The question is which of 11 crystals that contain strontium has a band gap of 4.2 eV. A tolerance of 0.2 eV is allowed. Each candidate is calculated one at a time with r2SCAN in the unnamed plane-wave code.

The table gives the formation energy for each candidate. These values come from earlier calculations.

\begin{tabular}{lrr}
\hline
candidate & structure & formation energy (eV/atom) \\
\hline
SrCl2 & fluorite & -2.857 \\
SrPt2 & cubic Laves & -0.951 \\
SrCd4 & I4/mmm & -0.275 \\
BaSrCa2Sb2O & I4mm & -1.897 \\
Sr2Au2SeSF2 & P4mm & -2.100 \\
Sr2MgReO6 & Fm-3m & -2.724 \\
Sr2MgWO6 & I4/m & -3.020 \\
SrHfO3 & P4/mbm & -3.640 \\
BaSrIrO4 & I4mm & -2.140 \\
Sr4NbRhO8 & C2/m & -2.778 \\
SrSn2PbO6 & Pmn2\_1 & -2.031 \\
\hline
\end{tabular}

Among crystals that contain strontium, a higher formation energy mostly goes with a smaller band gap. Earlier results show this. We use it to pick the next candidate. The first candidate is Sr2Au2SeSF2. Its band gap comes out as 0.7 eV. The result lies below the target. So we move to a lower formation energy. SrHfO3, with -3.640 eV/atom, gives 4.3 eV. The result meets 4.2 eV. So this crystal is the answer.